Finding the biaxial strain in the (001) plane that gives Hf2SiSnO8 (I-4m2) a chosen band gap

At which biaxial strain in the (001) plane does the band gap of Hf2SiSnO8 (I-4m2) reach 4.244 eV, to within 0.007 eV? Calculations with r2SCAN+rVV10 in VASP 6.6.1 are used to find out. The geometries were not relaxed with the method used here but beforehand with LDA. Calculations can be run only at the following settings: 0, +1, +2 and +3 %.

The first run, at +3 %, gives 4.130 eV. With the first run already at an end of the range and its value too low, there was just one direction left to go. Moving that way to +1 % gave 4.242 eV. Since this is close enough to 4.244 eV, the search ends at this point.